This section finds the biaxial strain in the (100) plane that gives ZrGe3O8 (C222) a mean nearest-neighbour distance of 1.907 Å. The tolerance is 0.001 Å. PBEsol calculations in VASP 6.6.1 are used. Runs are possible only at -3, -2, -1 and 0 %.

At 0 %, the first run gives 1.911 Å. The value so far is too high. Since stretching a crystal usually moves its atoms apart, the next setting is -2 %. It gives 1.903 Å. A straight line through the last two runs reaches the target at about -1.0 %. The nearest available setting is -1 %. It gives 1.907 Å. The target is met within the tolerance, and the search is complete.

Table of all runs, in the order carried out:

| strain (%) | mean nearest-neighbour distance (Å) |
|---|---|
| 0 | 1.911 |
| -2 | 1.903 |
| -1 | 1.907 |